### Searching among crystals that contain arsenic for a chosen band gap

The search covers 8 crystals that contain arsenic, with the goal of a band gap of 0.583 eV within 0.040 eV. One candidate at a time is calculated with revPBE+D3, run in SIESTA. All crystals were first relaxed with PBE, and the calculations were then performed on the relaxed structures. The table below gives the known mean atomic mass of every candidate.

| candidate | mean atomic mass (u) |
|---|---|
| Ga2In2As3P (R3m) | 78.1 |
| AlGaIn2As3P (R3m) | 72.8 |
| GaAlAs2 (Cm) | 61.6 |
| In4Sb2AsP (Pm) | 101.1 |
| Al2In2As3P (R3m) | 67.4 |
| GaAs (zinc blende) | 72.3 |
| NaAlAsI (Fmmm) | 62.9 |
| AlGa5As6 (Cm) | 68.8 |

Earlier results for crystals that contain arsenic show that those with a higher mean atomic mass mostly have a smaller band gap. This trend guides the choice of the next candidate.

The search starts with Al2In2As3P. Its calculated band gap is 0.697 eV. The result lies above the target, so the next choice is AlGa5As6, with a higher mean atomic mass of 68.8 u. This gives 0.586 eV. Its result matches the target of 0.583 eV within the tolerance, so the search stops after two runs with this crystal.